The aim here is to find the strain along [1-100] under uniaxial stress at which Bi2Te2Se (R-3m) has a minimum direct gap of 0.641 eV to within 0.006 eV. We address this with HSE06+D3 in VASP 6.6.1. Runs are available at -1.5, -0.75, 0, +0.75 and +1.5 % and at no other settings.

Our first calculation was done at -0.75 %. It yields 0.664 eV. The result is above the target, but from one run the direction to take is unclear. A run at -1.5 % gives 0.684 eV. A straight line through the last two runs reaches the target at about +0.11 %. The nearest available setting is 0 %, which gives 0.645 eV. This meets the target of 0.641 eV within the tolerance, which concludes the search.

All of the runs described above are summarised in the following table, in chronological order.

```
strain (%)  minimum direct gap (eV)
-0.75                         0.664
-1.5                          0.684
0                             0.645
```